A target band gap among crystals that contain sodium

This search goes through 11 crystals that contain sodium one at a time, calculating the band gap with r2SCAN in the unnamed plane-wave code, until one reaches 2.910 eV within 0.100 eV. Previous calculations provide the mean nearest-neighbour distance for every candidate, listed below.

```
candidate    structure  mean nearest-neighbour distance (Å)
NaMg2Ta3O10     P4/mmm                                 2.03
Na3InO2           Pmmm                                 2.25
NaPbAs        P4_2/mmc                                 2.80
BaNaTa2O6       P4/mmm                                 2.18
BaNaZrBiO6       F-43m                                 2.25
NaLuTi2O6         Amm2                                 1.96
RbNaCuBr4        I-4m2                                 2.65
Na2Ag7P3          C2/m                                 2.45
NaLiO2        P6_3/mmc                                 1.91
NaHf2BiO6           R3                                 2.11
KNa2CuO2          I4mm                                 2.11
```

For crystals that contain sodium, earlier results show that a larger mean nearest-neighbour distance mostly goes with a smaller band gap. The choice of candidate follows this.

First up is BaNaTa2O6: its band gap comes out at 0.000 eV. The result is below the target, so we moved to NaLiO2, whose mean nearest-neighbour distance is smaller at 1.91 Å. It gives 2.834 eV. This is the crystal sought, so the search ends here.